The share of Te replaced by S at which LaTe (rock salt) attains a prescribed mean nearest-neighbour distance

Calculations with r2SCAN in the unnamed plane-wave code are used to find the share of Te replaced by S at which the mean nearest-neighbour distance of LaTe (rock salt) matches 3.004 Å, with a tolerance of 0.020 Å. Runs were possible at 0, 33.3, 66.7 and 100 % only, and the discussion below is confined to these settings.

Beginning at 66.7 %, the first run returns 2.951 Å. This value is below the target, and a single run does not reveal in which direction the setting should change. A second calculation is therefore made at 33.3 %, giving 3.000 Å. With this result, the target of 3.004 Å is met within the tolerance, and the search concludes after two runs.